I want to find the pressure at which W2SeS3 (P3m1) has a volume per atom of 16.87 Å³, to within 0.06 Å³. The runs use PBE+D3(BJ) in GPAW 26.7.0. For reference, the settings that can be run are 0, 1.5, 3 and 4.5 GPa. Values in between cannot be computed directly.

The run at 0 GPa comes out at 17.96 Å³. So far the result is too high. It is known that pressure lowers the volume per atom. That points to 1.5 GPa as the next setting, and it gives 17.51 Å³. From the last two runs, a linear estimate gives 3.6 GPa. The closest setting available is 3 GPa, and it gives 17.16 Å³. The straight line through the two latest points crosses the target at roughly 4.2 GPa. At 4.5 GPa, the nearest setting, the value is 16.86 Å³. The result is within the tolerance, so no further runs are needed. The search took four runs in total.